This search finds the share of Te replaced by Se that brings the lattice parameter a of Bi4Te3 (C2/m) to 7.5180 Å, with a tolerance of 0.0200 Å. All runs were done with PBE+D3(BJ) in VASP 6.6.1. Only the settings 0, 16.7, 66.7, 83.3 and 100 % can be used here, so any value in between has to be judged from these runs.

We start at 16.7 %. This gives 7.6352 Å.

Since the value is too high and one run says nothing about direction, we add a run at 66.7 %, which yields 7.5137 Å.

That meets the target within the tolerance, which ends the search after two runs.

An interpolation between the runs places an exact 7.5180 Å at about 64.9 %.